### On the dependence of the lattice parameter a of SiGe5N8 (R-3m) on share of Ge replaced by Hf

The question taken up next concerns SiGe5N8 (R-3m): which share of Ge replaced by Hf gives it a lattice parameter a of 6.2978 Å, to within 0.0100 Å? It is settled by calculations with SevenNet-l3i5 in SevenNet 0.13.0. Calculations are available at 0, 40, 60, 80 and 100 % and at no other settings.

A first calculation is made at 0 % and returns 5.8251 Å. Since the first run sat at a limit of the range and undershot, the remaining candidates all lie on one side. Of these, 60 % comes next, with a result of 6.1400 Å. Still short of the target after a step in the correct direction, the search continues at 80 %, which gives 6.2723 Å. The change was right in direction but too small. A run at 100 %, further along, yields 6.3401 Å. The neighbouring settings 80 % and 100 % bracket the target of 6.2978 Å, yet neither result lies within the tolerance. The closer of the two is 80 %, with 6.2723 Å. A straight line between the two results reaches the target at about 88 %.

All runs described above are collected in the following table, in the order in which they were carried out.

| share replaced (%) | a (Å) |
|---|---|
| 0 | 5.8251 |
| 60 | 6.1400 |
| 80 | 6.2723 |
| 100 | 6.3401 |